Runs with PET-OMat-S+D3(BJ) in UPET were carried out on NiCl2 (R-3m) to find the pressure that gives a lattice parameter a of 3.37 Å, within 0.01 Å. For this question, results can be obtained at 0, 1.5, 3 and 4.5 GPa only.

A first run was made at 3 GPa, giving 3.40 Å. Because pressure usually shortens the lattice parameters, a value that is too high indicates on which side the next setting should lie. The run is therefore made with 4.5 GPa. It gives 3.37 Å. The result lies within the tolerance of the target, and no further runs are made. In total, two runs were required.